Which biaxial strain in the (001) plane gives MnCoNiPd (Pmm2) a volume per atom of 12.98 Å³, within 0.04 Å³? Runs with PBEsol in VASP settle it. Runs are possible only at the following settings: 0, +1.5, +3 and +4.5 %.

Starting at +1.5 % gives 12.43 Å³. So far the result is too low. Because stretching a crystal usually gives it more volume, the search moves to +3 %, which gives 12.69 Å³. A straight line through the two latest runs points to about +4.7 %. The run at +4.5 %, closest to it, gives 12.97 Å³. The result lies within the tolerance, so no further run is needed.